**Search over biaxial strain in the (0001) plane for a target mean nearest-neighbour distance of Ba2TeS (R-3m)**

Calculations with PBEsol in Quantum ESPRESSO are used to find the biaxial strain in the (0001) plane at which the mean nearest-neighbour distance of Ba2TeS (R-3m) comes to 3.2898 Å, within 0.0020 Å. Runs are possible at -1.5, -0.75, 0, +0.75 and +1.5 % and at no other settings.

A first run was made at 0 %, giving 3.2709 Å.

It is known that stretching a crystal usually moves its atoms apart. As the current value is too low, +0.75 % is chosen for the next run, and a value of 3.2796 Å is obtained.

A linear estimate from the last two runs places the target near +1.63 %. The closest available setting is +1.5 %, where 3.2884 Å was obtained.

The tolerance is met, so the search is ended here.